Picking a crystal from films that contain zirconium to match a set surface energy

I search 12 films that contain zirconium for a surface energy of 2.697 J/m², allowing 0.060 J/m². One candidate at a time, I compute the surface energy with r2SCAN+rVV10 in the unnamed code.

The table below shows the mean nearest-neighbour distance for every candidate, taken from earlier calculations.

| candidate | crystal structure | film | mean nearest-neighbour distance (Å) |
|---|---|---|---|
| ZrTi5N6(100) | C2/m | 12.8 Å | 2.086 |
| ZrO2(100) | Pca2_1 | 13.3 Å | 2.020 |
| ZrNi2Si2(100) | I4/mmm | 9.3 Å | 2.339 |
| ZrTi3O8(010) | Cmmm | 10.0 Å | 1.909 |
| ZrZnN2(11-20) | P3m1 | 9.8 Å | 1.968 |
| Zr2TaSiC4(11-20) | P3m1 | 8.5 Å | 2.004 |
| ZrRuP(001) | Pnma | 7.3 Å | 2.476 |
| ZrFe6Ge4(0001) | R-3m | 13.1 Å | 2.537 |
| ZrAg(001) | P4/nmm | 6.5 Å | 2.872 |
| ZrSiO4(001) | I4_1/a | 10.5 Å | 1.728 |
| ZrTiO4(100) | Pmma | 9.7 Å | 1.940 |
| ZrHfTiN3(010) | Imm2 | 4.5 Å | 2.144 |

Earlier results for films that contain zirconium show that those with a larger mean nearest-neighbour distance mostly have a higher surface energy. I use this to choose the next candidate.

For ZrTi3O8(010), my first candidate, I obtain 1.188 J/m². The value is too low, so the next candidate is ZrAg(001), with a larger mean nearest-neighbour distance of 2.872 Å. It yields 2.804 J/m². Too high. I move to a smaller mean nearest-neighbour distance and choose ZrRuP(001) (2.476 Å), which gives 2.725 J/m². With this I have found the crystal for the target of 2.697 J/m² after three runs.